The task is to find the strain along [100] under uniaxial stress at which FeNi (P4/mmm) has a volume per atom of 10.88 Å³, within 0.01 Å³. Each trial is a PBEsol calculation in Quantum ESPRESSO. It should be borne in mind that the computations are limited to -0.75, 0, +0.75 and +1.5 %.

We begin at 0 % and obtain 10.80 Å³. It is known that stretching a crystal usually gives it more volume. With the present result too low, that points us towards +1.5 %, and the calculation there gives 10.88 Å³. That result is close enough to the target of 10.88 Å³, and the search ends after two runs.